# Screening barium-doped crystals by change in volume per atom

We look for a change in volume per atom of 5.353 %, within 0.200 %, among 13 barium-doped crystals, calculating one candidate at a time with PBE in GPAW. Earlier calculations give the distance to the site's neighbours of each candidate:

| candidate | crystal structure | defect | mean distance to neighbours (Å) |
|---|---|---|---|
| RbCdF3 | cubic perovskite | Ba-doped, cell of 40 atoms | 2.976 |
| CsKF2 | P4/mmm | Ba-doped, cell of 32 atoms | 2.642 |
| RbLuSe2 | R-3m | Ba-doped, cell of 28 atoms | 3.342 |
| LaYO3 | P-3m1 | Ba-doped, cell of 30 atoms | 2.780 |
| SrIn2P2 | P6_3/mmc | Ba-doped, cell of 30 atoms | 3.165 |
| SrGa2H2 | P-3m1 | Ba-doped, cell of 40 atoms | 2.709 |
| NaH | I4/mmm | Ba-doped, +1% biaxial strain in the (001) plane, cell of 32 atoms | 2.625 |
| KO3 | I4/mcm | Ba-doped, cell of 32 atoms | 2.815 |
| TiSnPb2O6 | P4mm | Ba-doped, cell of 40 atoms | 2.799 |
| Cs2TeCl6 | Fm-3m | Ba-doped, cell of 36 atoms | 3.542 |
| CsKGaAgF6 | F-43m | Ba-doped, cell of 40 atoms | 2.923 |
| NaFeO2 | C2/m | Ba-doped, cell of 32 atoms | 2.546 |
| Rb2CaSnCl6 | R3 | Ba-doped, cell of 30 atoms | 3.188 |

Earlier results show a rule for barium-doped crystals: if the distance to the site's neighbours is larger, the change in volume per atom is mostly smaller. The choice follows this rule.

We start with Ba-doped CsKGaAgF6. Its change in volume per atom comes out as 0.375 %.

That is too low, so the next crystal should have a smaller distance to the site's neighbours: Ba-doped NaFeO2, with 2.546 Å. It gives 5.260 %.

This is the crystal we were looking for.